## The density of crystals that contain tungsten: a search for a target value

The question is this. Which of 11 crystals that contain tungsten has a density of 8.20 g/cm³, within 0.20 g/cm³? The density is calculated for one candidate at a time, with r2SCAN+rVV10 in the unnamed plane-wave code. We already know the mean atomic mass of all candidates. It is listed below.

| candidate | mean atomic mass (u) |
|---|---|
| TaWMoS6 (Cm) | 72.6 |
| MnWO4 (P2/c) | 50.5 |
| WMoTe4 (C2/m) | 131.7 |
| WB2 (P6_3/mmc) | 68.5 |
| Na2WO4 (spinel) | 42.0 |
| HfWO5 (Pm) | 63.2 |
| W2MoO6 (P3m1) | 62.2 |
| Zr2VWO8 (Cmmm) | 45.4 |
| Ta3WMo2 (P4/mmm) | 153.1 |
| ZnWO4 (I4_1/a) | 52.2 |
| WSnSe4 (P3m1) | 103.1 |

We draw on earlier results for crystals that contain tungsten. In these, a higher mean atomic mass usually comes with a higher density. The search is guided accordingly.

The search starts with Zr2VWO8, which gives 6.31 g/cm³. The value is too low. A higher mean atomic mass is called for, so TaWMoS6 comes next (72.6 u). The result is 6.55 g/cm³. This is too low. The next candidate should have a higher mean atomic mass. We take WSnSe4, with a mean atomic mass of 103.1 u. It gives 7.23 g/cm³. A straight line through the two latest results suggests a mean atomic mass of about 146.6 u. Since Ta3WMo2 lies nearest, at 153.1 u, it is calculated next. The value is 15.36 g/cm³. The value is too high. A lower mean atomic mass is called for, so WMoTe4 comes next (131.7 u). The result is 8.51 g/cm³. The search ends here without a match. The results so far, together with the rule that guided the search, place the wanted crystal at a mean atomic mass between 103.1 u and 131.7 u. None of the untried candidates lies in that range. The closest result was that of WMoTe4, at 8.51 g/cm³.